## Finding the number of layers that gives GeSe (Pnma) a chosen electron affinity

At which number of layers does the electron affinity of GeSe (Pnma) reach 3.49 eV, within 0.02 eV? This section answers the question with r2SCAN calculations in GPAW. The crystal structures were relaxed beforehand with rev-vdW-DF2, a different method from the one used for these calculations. The set of allowed settings is limited to 1, 2, 3 and 4 layers.

At 4 layers, the first run gives a value of 3.71 eV. The first run was made at an extreme setting, and the result was above the target. This leaves settings on one side only. We therefore try 2 layers next and obtain 3.48 eV. This meets the tolerance, and the search finishes.